We calculate the band gap of SbAsTe2Se (single layer) with PBE in CP2K at several values of the biaxial strain in its plane until it equals 0.18 eV within 0.03 eV. Runs can be made at 0, +1.5, +3 and +6 % only.

The first run, at 0 %, gives 0.76 eV. With the extreme setting the value is too high, which leaves settings on one side only. +3 % comes next and gives 0.46 eV. A linear estimate puts the target at about +5.8 %, so +6 % is next and gives 0.19 eV. This lies within the tolerance. Done after three runs.